**Finding the biaxial strain in the (0001) plane that gives TiMoN2 (P-3m1) a chosen Fermi velocity**

We seek the biaxial strain in the (0001) plane at which TiMoN2 (P-3m1) has a Fermi velocity of 3.38 ×10⁵ m/s, to within 0.01 ×10⁵ m/s. The answer comes from r2SCAN calculations run in VASP 6.6.1. No settings other than 0, +0.5, +1 and +1.5 % can be run.

At 0 %, the first calculation gives 3.52 ×10⁵ m/s. The opening run, at an outermost setting, returned a value above the target. All remaining candidates lie on one side of it. The search continues with +1 %, which gives 3.42 ×10⁵ m/s. A straight line through the last two runs reaches the target at about +1.40 %. The nearest available setting is +1.5 %, which gives 3.37 ×10⁵ m/s. With this value the target is reached within the tolerance. The search is complete.